**Tuning the volume per atom of WMoTe2S2 (Cm) through the biaxial strain in the (100) plane**

We look for the biaxial strain in the (100) plane that brings the volume per atom of WMoTe2S2 (Cm) to 21.88 Å³ (tolerance 0.03 Å³), calculating with r2SCAN+D3(BJ) in GPAW. Calculations can be done at -0.75, 0, +0.75 and +1.5 % and at no other setting.

We start at 0 % and get 22.09 Å³. The value so far is too high. Since stretching a crystal usually gives it more volume, the next setting to try is −0.75 %. It gives 21.87 Å³. Good enough. The search is finished.